Sought: the biaxial strain in its plane at which MoTe2 (single layer) has a minimum direct gap of 1.208 eV, within 0.009 eV. Calculated with PBEsol in GPAW. Runs are possible only at the following settings: -1, -0.5, 0, +0.5 and +1 %.

A first run at +0.5 % yields 1.161 eV. Too low, with no direction known from one run. A second run at -0.5 % yields 1.251 eV. A straight line through the last two runs reaches the target at about -0.02 %. The nearest available setting, 0 %, gives 1.205 eV. The result is within the tolerance, and the search stops.